We look for a crystal among 11 crystals that contain platinum with a transverse speed of sound of 2.29 km/s, to within 0.04 km/s. Each candidate is calculated separately, using PET-OMat-S+D3(BJ) in UPET.

Earlier calculations give the volume per atom of each candidate, listed in the table below.

| candidate | volume per atom (Å³) |
|---|---|
| ZrPtGe (half-Heusler) | 19.34 |
| TiPtSi (half-Heusler) | 16.52 |
| HfPtSi (half-Heusler) | 18.36 |
| TiPtGe (half-Heusler) | 17.35 |
| Lu3NiPt2Bi3 (Imm2) | 22.88 |
| Hf2InPt2Sb (I-42d) | 20.98 |
| Ti2GaPt2Sb (I-42d) | 18.43 |
| ZrPtSi (half-Heusler) | 18.61 |
| Rb4PdPtC4 (C2/m) | 26.13 |
| Ti2NiPtSi2 (Pmc2_1) | 13.56 |
| CsPt2Te3 (R-3m) | 32.07 |

Among crystals that contain platinum, a larger volume per atom has mostly gone with a lower transverse speed of sound in earlier results, and the search uses this to choose the next candidate.

Our first calculation, for ZrPtSi, gives a transverse speed of sound of 2.65 km/s.

That is too high, so the next candidate has a larger volume per atom: Lu3NiPt2Bi3, with 22.88 Å³. It gives 1.99 km/s.

A straight line through the last two results puts the target at a volume per atom of about 20.94 Å³. Of the candidates left, Hf2InPt2Sb comes nearest (20.98 Å³), and it gives 2.29 km/s.

Since this matches 2.29 km/s within the tolerance, the search ends with this crystal.